## Screening crystals that contain boron by minimum direct gap

A minimum direct gap of 4.4 eV is wanted, within 0.2 eV. The candidates are 12 crystals that contain boron. Each is calculated in turn, with SCAN in VASP 6.6.1. Before these calculations, the structures had been relaxed with r2SCAN. The mean atomic mass is already known for each candidate. It is listed below.

| candidate | mean atomic mass (u) |
|---|---|
| Al5B2As7 (R3m) | 48.6 |
| AlB4As2P3 (R3m) | 31.3 |
| SrAl2B2O7 (R32) | 22.9 |
| AlGa2B3N6 (Cm) | 23.6 |
| LaScB2S6 (R-3) | 39.8 |
| KBe2BBr2O3 (R32) | 30.6 |
| AlIn3B2N6 (Cm) | 39.8 |
| AlBP2 (P3m1) | 24.9 |
| Al5B2N7 (R3m) | 18.2 |
| B3Sb2As (Imm2) | 58.5 |
| Al3BN4 (Cm) | 18.5 |
| AlIn2BN4 (Pm) | 40.4 |

Among crystals that contain boron, a higher mean atomic mass has mostly been found together with a smaller minimum direct gap. The choice of candidates is guided by this.

For AlBP2, taken first, a minimum direct gap of 1.3 eV is found. Too low a value is found. Next comes Al5B2N7, whose mean atomic mass is lower, at 18.2 u. The result is 4.4 eV. With this crystal, the search is complete after two runs.